## Selection of films that contain nitrogen by minimum direct gap

The search looked for a minimum direct gap of 1.23 eV, within 0.10 eV, among 10 films that contain nitrogen. Each candidate was calculated in turn in the unnamed code at the r2SCAN level.

Earlier calculations had given the mean nearest-neighbour distance for each candidate, listed in the table below.

```
candidate            crystal structure                    film  mean nearest-neighbour distance (Å)
Zn7Al7P5S7N2(11-20)                  –  13 Å, N at the surface                               2.1821
Y3In2N5(11-20)                    R-3m                   5.2 Å                               2.1902
Ba2ZnAsN(010)                   P2_1/m                   8.3 Å                               2.2439
CdCN2(11-20)                      R-3m                   8.8 Å                               1.4880
ZnGeN2(11-20)                      R3m                   6.4 Å                               1.8343
HfNF(110)                 half-Heusler                  16.3 Å                               2.1612
Sc4AlN5(010)                      Immm                   4.4 Å                               2.1014
YSc2N3(010)                       C2/m                  14.8 Å                               2.2099
LiSiNO(100)                     Pca2_1                  13.1 Å                               1.6940
Hf2CN4(11-20)                    P-3m1                   8.8 Å                               1.6987
```

Among films that contain nitrogen, a larger mean nearest-neighbour distance had mostly gone with a smaller minimum direct gap in earlier results. The choice was guided by this.

The search began with Y3In2N5(11-20), which gave 0.34 eV. To raise the value, Sc4AlN5(010) was calculated next, its mean nearest-neighbour distance being 2.1014 Å and thus smaller. The result was 1.20 eV. As this crystal met the target of 1.23 eV, it was taken as the result of the search.